Using PBEsol in VASP, I searched for the strain along [001] under uniaxial stress that gives ZnSe (zinc blende) a transverse strain of -0.353 %, within 0.070 %. Only the settings -2, -1, +1 and +2 % can be calculated here.

At -1 %, the first result is 0.378 %. Because a crystal that is stretched in one direction usually shrinks across it and the current value is too high, the next setting to try is +2 %. It gives -0.732 %. The last two runs, joined by a straight line, point to about +1.0 %. I take +1 % as the nearest setting and obtain -0.369 %. With this, the search is done. The result is within the tolerance, and it took three runs.